At what biaxial strain in the (010) plane does the in-plane stress of FeCoNiPt (Pmmm) come to 1.4 GPa, within a tolerance of 0.2 GPa? This is settled by calculations at the EAM level in LAMMPS. Calculations are, however, available only at -1.6, -0.8, +0.8 and +1.6 %, so the answer must be drawn from these settings alone.

We begin at +0.8 %, which gives 0.8 GPa.

+1.6 % is the setting taken next. The reasoning is straightforward: the value is at present too low, and more stretching needs more tensile stress. At +1.6 % the calculation gives 1.4 GPa. This agrees with the target of 1.4 GPa to within the tolerance, and the search ends after two runs.